Calculations with PBE+D4 in CP2K determine the biaxial strain in the (0001) plane at which the mean nearest-neighbour distance of GaInAs2 (R-3m) comes to 2.707 Å, within 0.001 Å. The available settings are limited to -1.6, -0.8, 0, +0.8 and +1.6 %.

Starting at 0 % gives a value of 2.713 Å. It is known that stretching a crystal usually moves its atoms apart. The value so far being too high, −0.8 % was chosen next and gave 2.708 Å. This is within the tolerance. The search ends after two runs.